We search 11 crystals that contain indium for a maximum zone-centre phonon frequency without LO shift of 457.6 cm⁻¹, within 10.0 cm⁻¹, calculating one candidate at a time with PET-OMat-S+D3(BJ) in UPET 0.3.1.

Values of the bulk modulus for all candidates were available from earlier calculations and are collected below.

```
candidate	bulk modulus (GPa)
InTe (P-6m2)	24.56
In4SeS3 (P3m1)	30.38
Ga2In4As3P3 (Cm)	62.39
Al2Ga5InAs8 (Cm)	64.93
Sc3In2N5 (R-3m)	186.87
In4TeSe2S (Pm)	25.60
Al2Ga5InP8 (Cm)	80.45
YScInN3 (P3m1)	176.32
In2AsP (R3m)	58.54
Al2Ga5InSb8 (Cm)	50.08
AlGaInN3 (C2/m)	192.72
```

Since earlier results for crystals that contain indium mostly pair a higher bulk modulus with a higher maximum zone-centre phonon frequency without LO shift, the candidates are chosen accordingly.

The search begins with In4TeSe2S. Its maximum zone-centre phonon frequency without LO shift is 268.7 cm⁻¹. The result falls short of the target. The next candidate therefore has a higher bulk modulus: Al2Ga5InAs8 (64.93 GPa), which gives 366.3 cm⁻¹. This lies below the target. With its higher bulk modulus of 80.45 GPa, Al2Ga5InP8 is calculated next and gives 458.2 cm⁻¹. The crystal matches the target value 457.6 cm⁻¹ within the tolerance, which ends the search.